## Screening films that contain strontium for a target value of the ionisation energy

Using r2SCAN in VASP, the ionisation energy is calculated for one candidate after another, in order to find which of 14 films that contain strontium reaches 5.5 eV within 0.1 eV. The geometries used here come from a relaxation carried out beforehand with PBEsol.

Earlier calculations provide the band gap for every candidate, as shown below.

| candidate | crystal structure | film | band gap (eV) |
|---|---|---|---|
| BaSrO2(110) | P4/mmm | 10.7 Å | 2.35 |
| SrHfO3(100) | I4/mcm | 5.7 Å | 4.24 |
| BaSrTiO4(100) | I4mm | 9.8 Å | 2.07 |
| SrCaPBr(110) | – | 9 Å, Ca at the surface | 0.89 |
| SrS(001) | rock salt | 14.9 Å | 2.84 |
| SrCd2SbP(11-20) | – | 9 Å, P at the surface | 0.92 |
| SrO(110) | rock salt | 5.4 Å | 1.46 |
| Sr3H2F4(111) | – | 10 Å, H at the surface | 4.96 |
| Cs5Sr2Sb3(100) | I4/mmm | 11.7 Å | 0.38 |
| Sr2Zn2BiAsF2(100) | – | 8 Å, Bi at the surface | 0.33 |
| SrCd2Sb2(11-20) | P-3m1 | 7.1 Å | 0.71 |
| Sr3Cl2F4(111) | – | 10 Å, Cl at the surface | 5.97 |
| SrCd2SbAs(11-20) | – | 9 Å, As at the surface | 0.86 |
| SrZrO3(100) | Pnma | 5.8 Å | 3.88 |

The choice is guided by earlier results for films that contain strontium: where the band gap is larger, the ionisation energy is mostly higher as well.

The search begins with BaSrTiO4(100). Its ionisation energy is calculated to be 3.9 eV. As the value falls short of the target, the next candidate should have a larger band gap. This is SrZrO3(100), at 3.88 eV, which gives 5.3 eV. The last two results, joined by a straight line, point to a band gap of about 4.14 eV. The nearest candidate left is SrHfO3(100) (4.24 eV), which gives 5.5 eV. This crystal therefore satisfies the condition, and the search ends after three runs.